### Search over share of S replaced by Te for a chosen volume per atom of PbS (rock salt)

At what share of S replaced by Te does the volume per atom of PbS (rock salt) come to 29.36 Å³ within 0.40 Å³? I determined this with PBE calculations in VASP. The available runs cover 0, 25, 50, 75 and 100 % and nothing in between.

The first run, at 50 %, gives 31.66 Å³.

That is too high, and one run does not tell me which way to go, so I try 100 % next. It gives 35.44 Å³.

Drawing a straight line through the last two results puts the target at about 20 %. At 25 %, the nearest setting I can use, the result is 29.48 Å³.

This result meets the target within the tolerance, and three runs were enough.